# Selection of a crystal by ionisation energy from films with (11-20) faces

Which of 14 films with (11-20) faces has an ionisation energy of 4.77 eV, within 0.07 eV? We calculated the ionisation energy with PBEsol in VASP 6.6.1, one candidate at a time.

For each candidate, the mean nearest-neighbour distance is already available from earlier calculations and is given in the table below.

| candidate | crystal structure | film | mean nearest-neighbour distance (Å) |
|---|---|---|---|
| CdS(11-20) | wurtzite | 10.3 Å | 2.48 |
| AlN(11-20) | wurtzite | 7.8 Å | 1.84 |
| AlGaSbP(11-20) | P3m1 | 4.1 Å | 2.38 |
| BeSiP2(11-20) | R3m | 9.0 Å | 2.14 |
| ScInN2(11-20) | P3m1 | 5.3 Å | 2.05 |
| BN(11-20) | wurtzite | 12.7 Å | 1.52 |
| AlGa2Sb2As(11-20) | P3m1 | 4.2 Å | 2.51 |
| Mg5TeS4(11-20) | R-3m | 3.8 Å | 2.42 |
| ZnAlSbTe(11-20) | R3m | 8.7 Å | 2.62 |
| Ga2AsP(11-20) | R3m | 9.8 Å | 2.36 |
| Bi4Te3(11-20) | R-3m | 8.9 Å | 2.96 |
| AlGa4As3P2(11-20) | R3m | 7.9 Å | 2.38 |
| InAlSb2(11-20) | R3m | 9.0 Å | 2.70 |
| MgCdS2(11-20) | P3m1 | 6.1 Å | 2.42 |

For films with (11-20) faces, earlier results indicate that the ionisation energy is mostly lower where the mean nearest-neighbour distance is larger. The search made use of this relation.

For AlGa4As3P2(11-20), the first candidate, the calculation yields 5.19 eV.

The value lies above the target. The next candidate, ZnAlSbTe(11-20), has a larger mean nearest-neighbour distance of 2.62 Å and gives 5.04 eV.

With the value above the target, the search moved to InAlSb2(11-20), a crystal with a larger mean nearest-neighbour distance (2.70 Å), which gives 4.77 eV.

The result lies within the tolerance, and this crystal is therefore the one sought.